This search covers 10 crystals of space group I-4m2. The goal is a maximum zone-centre phonon frequency without LO shift of 289.43 cm⁻¹ within 20.00 cm⁻¹, and candidates are calculated one after another using PET-OMat-S in UPET. Previous calculations provide the volume per atom for every candidate:

| candidate | volume per atom (Å³) |
|---|---|
| ErNbO4 | 14.91 |
| GaIn2Bi3 | 38.16 |
| In5SbAs4 | 30.99 |
| GaIn2Sb3 | 34.31 |
| SrGaCuP2 | 19.48 |
| Mg4CdO5 | 13.13 |
| CaFeCoBi2 | 23.00 |
| GaIn2As3 | 27.66 |
| GaGeSbSe4 | 25.27 |
| Ge3SnPb2 | 32.29 |

Among crystals of space group I-4m2, a larger volume per atom has mostly gone with a lower maximum zone-centre phonon frequency without LO shift in earlier results, and this guides which candidate to try next.

Starting with In5SbAs4, we obtain 206.11 cm⁻¹. Since the value is too low, the next choice is GaIn2As3, whose volume per atom of 27.66 Å³ is smaller. It yields 228.95 cm⁻¹. A straight line through the last two results suggests a volume per atom near 18.84 Å³. SrGaCuP2, at 19.48 Å³, is the nearest remaining candidate and yields 291.71 cm⁻¹. This crystal meets the target of 289.43 cm⁻¹ within the tolerance, so it is the one we were looking for, found after three runs.